## Transverse speed of sound as a selection criterion for crystals that contain magnesium

The aim is to identify which of 12 crystals that contain magnesium has a transverse speed of sound of 2.2 km/s within 0.1 km/s. Candidates are calculated one after another with SevenNet-l3i5 in SevenNet. Values of mean nearest-neighbour distance from earlier calculations are given for each candidate in the following table.

| candidate | structure | mean nearest-neighbour distance (Å) |
|---|---|---|
| MgCd2Hg3O6 | Cm | 2.1593 |
| Mg3ZnSe4 | Cm | 2.5429 |
| Mg2Ga3InO8 | R-3m | 2.0259 |
| Ba3Mg2ZnB3O9F3 | R3 | 1.7681 |
| Mg3Mn2Cd3O8 | Pmm2 | 2.1839 |
| MgZnGe4O10 | Amm2 | 1.8843 |
| MgCd2Hg3Se6 | P3m1 | 2.6799 |
| Mg3AlInO6 | R3m | 1.9651 |
| Mg5Te4S | R3m | 2.7069 |
| MgHg2Te3 | I-4m2 | 2.8555 |
| Mg4VO5 | I4/m | 2.1168 |
| MgSnPb4S6 | P2/m | 2.8362 |

The choice of candidates is guided by earlier results for crystals that contain magnesium, in which a larger mean nearest-neighbour distance mostly goes with a lower transverse speed of sound.

1. The calculation of MgZnGe4O10 is carried out first and gives 3.6 km/s.
2. This result is above the target, so a crystal with a larger mean nearest-neighbour distance is taken next: Mg3ZnSe4, whose mean nearest-neighbour distance is 2.5429 Å. It gives 2.2 km/s.

The search ends here, since this crystal reaches the target of 2.2 km/s within the tolerance after two runs.